This memo reports a search among 12 films that contain boron for one with an electron affinity of 2.64 eV, to within 0.09 eV. Candidates are calculated one after another with PBEsol using GPAW. The table below lists the band gap of each candidate, taken from earlier calculations.

```
candidate,crystal structure,film,band gap (eV)
AlGaBSb3(11-20),P3m1,4.1 Å,1.2
NaBF4(001),Cmcm,10.3 Å,7.7
AlB2N3(100),I-4m2,5.4 Å,1.9
BAs(110),zinc blende,15.2 Å,0.2
RbBSe3(001),P2_1/c,11.9 Å,1.6
Al2BAs3(11-20),P3m1,7.6 Å,0.8
Al4BSb5(100),Imm2,4.2 Å,1.2
AlGa2BAs4(11-20),P3m1,7.7 Å,1.1
B3AsP2(11-20),P3m1,9.8 Å,0.3
Al2B3SbN6(11-20),–,"8 Å, Sb at the surface",2.5
BPS4(100),I-4,5.3 Å,2.2
AlBP2(11-20),R3m,8.8 Å,0.4
```

Earlier results for films that contain boron show that those with a larger band gap mostly have a smaller electron affinity. This guides the choice of candidates.

1. Starting with AlB2N3(100) gives an electron affinity of 3.70 eV.
2. With the result too high, the search moves to Al2B3SbN6(11-20), whose band gap is 2.5 eV, a larger value. It yields 2.69 eV.

This is the crystal the search was looking for, so it ends here.